The task: among 12 crystals of two elements, find one whose shear modulus is 15.6 GPa, within 2.0 GPa. We run PET-OMAD-S in UPET 0.3.1 for one crystal at a time.

The table below lists the mean nearest-neighbour distance for every candidate, taken from earlier calculations.

| candidate | mean nearest-neighbour distance (Å) |
|---|---|
| YHg (CsCl type) | 3.173 |
| CdS (rock salt) | 2.702 |
| In2Pt (antifluorite) | 2.760 |
| NbP2 (C2/m) | 2.452 |
| Ge5As3 (Pm-3m) | 2.671 |
| HfSi2 (Cmcm) | 2.555 |
| LuAl3 (Cu3Au type) | 2.938 |
| CdAg (CsCl type) | 2.865 |
| TaMo (P4/nmm) | 2.741 |
| AlCu3 (Cu3Au type) | 2.567 |
| Ge7Sn (Pmn2_1) | 2.481 |
| VPd2 (Immm) | 2.662 |

Earlier results give us a rule of thumb for crystals of two elements. When the mean nearest-neighbour distance is larger, the shear modulus is mostly lower. This guides which candidate we try.

First candidate: AlCu3. Its shear modulus is 51.2 GPa. That is too high. So next we pick a crystal with a larger mean nearest-neighbour distance: CdAg, at 2.865 Å. It gives 16.3 GPa. So the search ends here, after two runs. This is the crystal we wanted.